Here we search for the pressure that gives AlNi3 (Cu3Au type) a volume per atom of 10.794 Å³, within 0.040 Å³. Each run is a calculation with PET-OMat-S in UPET 0.3.1. For this question, the runs are limited to 0, 4, 8, 12 and 16 GPa. Other settings cannot be computed here.

The calculation at 0 GPa comes first and gives 11.229 Å³. The current result is too high. We can use what we know, namely that pressure lowers the volume per atom, to pick 8 GPa as the next setting. It gives 10.805 Å³. Good, that lies within the tolerance of the target value. The search ends here.